At which pressure does the mean nearest-neighbour distance of NiRuGe2 (P2_1) reach 2.4390 Å, within 0.0010 Å? We answer this with calculations using PBE in CP2K 2026.2. The runs are limited to 0, 4, 8 and 12 GPa.

We begin with 0 GPa. This gives 2.4535 Å. Our value is too high. It is known that pressure usually brings the atoms closer together. This points to 4 GPa as the next setting. With 4 GPa, the value is 2.4456 Å.

The last two runs give a linear estimate of about 7.3 GPa. The nearest available setting is 8 GPa. There we get 2.4394 Å. The value lies within the tolerance. We stop after three runs.